## Screening films with (10-10) faces for a wanted band gap

We are looking among 11 films with (10-10) faces for one with a band gap of 1.8 eV, to within 0.2 eV. Each candidate is calculated separately with r2SCAN in GPAW.

Before starting, it helps to have the mean nearest-neighbour distance of each candidate at hand. These values come from earlier calculations:

```json
[
  {"candidate": "CdS(10-10)", "crystal structure": "NiAs type", "film": "13.2 Å", "mean nearest-neighbour distance (Å)": 2.695},
  {"candidate": "Al(10-10)", "crystal structure": "hcp", "film": "4.9 Å", "mean nearest-neighbour distance (Å)": 2.717},
  {"candidate": "MgS(10-10)", "crystal structure": "wurtzite", "film": "13.9 Å", "mean nearest-neighbour distance (Å)": 2.404},
  {"candidate": "AlP(10-10)", "crystal structure": "wurtzite", "film": "16.7 Å", "mean nearest-neighbour distance (Å)": 2.340},
  {"candidate": "AlAs(10-10)", "crystal structure": "wurtzite", "film": "6.9 Å", "mean nearest-neighbour distance (Å)": 2.399},
  {"candidate": "GaAs(10-10)", "crystal structure": "wurtzite", "film": "3.4 Å", "mean nearest-neighbour distance (Å)": 2.407},
  {"candidate": "HfReSi(10-10)", "crystal structure": "P-62m", "film": "6.0 Å", "mean nearest-neighbour distance (Å)": 2.548},
  {"candidate": "NiSe(10-10)", "crystal structure": "NiAs type", "film": "9.5 Å", "mean nearest-neighbour distance (Å)": 2.452},
  {"candidate": "BeS(10-10)", "crystal structure": "wurtzite", "film": "11.8 Å", "mean nearest-neighbour distance (Å)": 2.060},
  {"candidate": "ZnO(10-10)", "crystal structure": "wurtzite", "film": "8.5 Å", "mean nearest-neighbour distance (Å)": 1.898},
  {"candidate": "AlInAs2(10-10)", "crystal structure": "P-3m1", "film": "10.0 Å", "mean nearest-neighbour distance (Å)": 2.641}
]
```

For films with (10-10) faces, earlier results show a band gap that is mostly smaller where the mean nearest-neighbour distance is larger. We let this guide which candidate to try.

First up is CdS(10-10), with a result of 1.0 eV. That is too low, so next we take a crystal with a smaller mean nearest-neighbour distance: HfReSi(10-10), whose mean nearest-neighbour distance is 2.548 Å. It gives 0.0 eV. The value for HfReSi(10-10) moved the wrong way, which shows that the mean nearest-neighbour distance is not the whole story. We keep going. To bring the value up we choose a smaller mean nearest-neighbour distance: AlP(10-10) has 2.340 Å and gives 2.2 eV. Fitting a straight line to the last two results gives an estimated mean nearest-neighbour distance of 2.378 Å. AlAs(10-10), at 2.399 Å, is the best match left. It yields 1.9 eV. The result lies within the tolerance, so this crystal is the one we wanted.